### W4Se7S (P3m1): setting the minimum direct gap by means of the biaxial strain in the (0001) plane

Which biaxial strain in the (0001) plane brings the minimum direct gap of W4Se7S (P3m1) to 1.191 eV, within 0.030 eV, was established by successive GFN1-xTB calculations with tblite 0.8.0. Only the settings -2, -1, 0, +1 and +2 % can be examined, as the runs are restricted to these values.

At +1 %, the initial run yields 1.240 eV.

To learn how the value responds, a second run at -1 % follows the first, too high, result. It gives 1.538 eV.

The last step went in the wrong direction, so the next calculation is made on the other side, at +2 %. It gives 1.111 eV.

The neighbouring settings +1 % and +2 % enclose the target of 1.191 eV, yet both results miss it by more than the tolerance. The best available choice is therefore +1 %, which gives 1.240 eV. A straight line between the two results meets the target near +1.4 %.

A summary of every run described above, listed in chronological order, is provided in the table below.

```json
[
  {"strain (%)": 1, "minimum direct gap (eV)": 1.240},
  {"strain (%)": -1, "minimum direct gap (eV)": 1.538},
  {"strain (%)": 2, "minimum direct gap (eV)": 1.111}
]
```